Among 9 crystals of space group P4mm that contain oxygen, the aim is one with a minimum direct gap of 3.13 eV, give or take 0.06 eV. The minimum direct gap is calculated with rSCAN in VASP 6.6.1 for one candidate after another. The structures themselves come from an earlier relaxation with PBEsol. The mean atomic mass of every candidate is already known and is listed below.

```
candidate   mean atomic mass (u)
MoTeO6                     39.94
HfPbO3                     86.74
Zr2SnPb3O9                 71.12
ZrTi2Pb3O9                 63.50
Hf2SnPb3O9                 82.75
ZrTiSn2O6                  47.25
Sr2TiPbO6                  52.63
HfTiPb2O6                  73.68
ZrTiPb2O6                  64.95
```

Earlier results for crystals of space group P4mm that contain oxygen show that those with a higher mean atomic mass mostly have a larger minimum direct gap as well, which helps guide the choice.

First up is ZrTi2Pb3O9, with a result of 2.35 eV. Since the value is below the target, HfPbO3 follows, its mean atomic mass of 86.74 u being higher. It returns 3.09 eV. This crystal fits, and the search ends here.